# A hunt through crystals that contain tin for a given maximum zone-centre phonon frequency without LO shift

The search covers 15 crystals that contain tin. The goal is a maximum zone-centre phonon frequency without LO shift of 698 cm⁻¹, within 30 cm⁻¹. One by one, candidates get an r2SCAN calculation in the unnamed plane-wave code.

Earlier calculations supply one number per candidate: its mean nearest-neighbour distance. The table gives these numbers.

| candidate | structure | mean nearest-neighbour distance (Å) |
|---|---|---|
| CdCu2SnSe4 | I-42m | 2.4715 |
| SnPb6Te7 | R-3m | 3.2504 |
| Hf2SiSnO8 | I-4m2 | 1.8337 |
| Si7Sn | R3m | 2.3776 |
| BaCaSn2O6 | Amm2 | 2.1490 |
| Ge2SnPb | Pmm2 | 2.6269 |
| Sn2Pb3S5 | R-3m | 2.9464 |
| In7Au4Sn | P-43m | 2.8457 |
| Cu3Ag3Sn2 | P-6m2 | 2.7902 |
| TiPtSn | half-Heusler | 2.6796 |
| SnPb3Se2S2 | Pmmm | 3.0062 |
| Ba3ZrSn2O9 | P4/mmm | 2.2396 |
| Sn3N4 | I-43d | 2.0525 |
| GeSn3 | P-4m2 | 2.7227 |
| BaSnO3 | cubic perovskite | 2.2367 |

Earlier results for crystals that contain tin show a pattern. Those with a larger mean nearest-neighbour distance mostly have a lower maximum zone-centre phonon frequency without LO shift. This guides the choice of the next candidate. For Sn2Pb3S5, the first candidate, the maximum zone-centre phonon frequency without LO shift is 238 cm⁻¹. That is too low. So the next crystal should have a smaller mean nearest-neighbour distance. We pick Ba3ZrSn2O9, with 2.2396 Å. It gives 713 cm⁻¹. That matches the target of 698 cm⁻¹. The search ends here, after two runs.